Using G0W0@PBE in ABINIT, we calculated the minimum direct gap of one candidate at a time, looking among 9 crystals that contain arsenic for a value of 0.6 eV within 0.1 eV. All crystal structures had been relaxed beforehand with PBE. The known mean atomic mass of each candidate is given below.

| candidate | mean atomic mass (u) |
|---|---|
| Al2AsP (P3m1) | 40 |
| Al2GaSb2As (P3m1) | 74 |
| AlGa2AsP2 (P3m1) | 51 |
| LiBeAs (P4/nmm) | 30 |
| Al3As2P (P3m1) | 44 |
| AlAs (zinc blende) | 51 |
| CaCd2As2 (P-3m1) | 83 |
| AlInAsP (P3m1) | 62 |
| TaAsO4 (Cmmm) | 53 |

Earlier data on crystals that contain arsenic showed a higher mean atomic mass mostly paired with a smaller minimum direct gap. The next candidate was chosen with this in mind.

We began with Al2AsP and obtained 2.6 eV. Being too high, the result led to the choice of CaCd2As2, a crystal with a higher mean atomic mass of 83 u, which yielded 0.6 eV. The result was within the tolerance of the target, which identified this crystal as the one sought.